We're looking among 10 crystals of space group C2 that contain oxygen for one with a Young's modulus of 54 GPa, give or take 6 GPa. Each candidate is calculated with PBE in VASP 6.6.1, one after the other. Earlier calculations give us the volume per atom for each candidate. They are collected here:

| candidate | volume per atom (Å³) |
|---|---|
| Si2CO6 | 10.69 |
| Na2AlInSi4O12 | 11.24 |
| Mg2C2S3O3 | 18.55 |
| ScInSi2O7 | 12.14 |
| MgSi2SnO7 | 11.62 |
| Si3SnO8 | 16.38 |
| Mg2Se3C2O3 | 20.57 |
| Si3CO8 | 12.25 |
| AlGaN2O8 | 11.10 |
| LiScBi2O7 | 13.96 |

We can lean on what is known for crystals of space group C2 that contain oxygen. There, those with a larger volume per atom have mostly shown a lower Young's modulus, and this guides the choice.

The first candidate is Si3CO8, which gives 102 GPa.

Too high. We go to a larger volume per atom and take LiScBi2O7, whose volume per atom is 13.96 Å³. That gives 92 GPa.

Fitting a straight line through the last two results gives a volume per atom near 20.46 Å³. We pick Mg2Se3C2O3, at 20.57 Å³, the nearest one left, and get 20 GPa.

Using a straight line through the two latest results, we'd want a volume per atom of about 17.45 Å³. Among those left, Si3SnO8 is nearest at 16.38 Å³, and its result is 42 GPa.

We've now done four runs, and it's worth stepping back. The pattern in the results, together with the search rule, points to a volume per atom between 13.96 Å³ and 16.38 Å³. When we check the candidates we haven't run yet, none of them has a value there. So we stop here without a match, and the closest result remains 42 GPa for Si3SnO8.